## Tuning the density of NbMoAs2 (Pmm2) by biaxial strain in the (010) plane

The aim is the biaxial strain in the (010) plane at which NbMoAs2 (Pmm2) has a density of 8.382 g/cm³, within 0.010 g/cm³. Runs with PET-OMAD-S in UPET are used to find it. The available settings are limited to 0, +1, +2 and +3 %.

The search starts at 0 %, which gives 8.580 g/cm³. It is known that stretching a crystal usually lowers its density. The value so far being too high, +1 % was chosen next and gave 8.478 g/cm³.

A linear estimate points to roughly +1.9 %, so the next run is at the nearest setting, +2 %. It gives 8.383 g/cm³. The target of 8.382 g/cm³ is met within the tolerance, and the search is complete.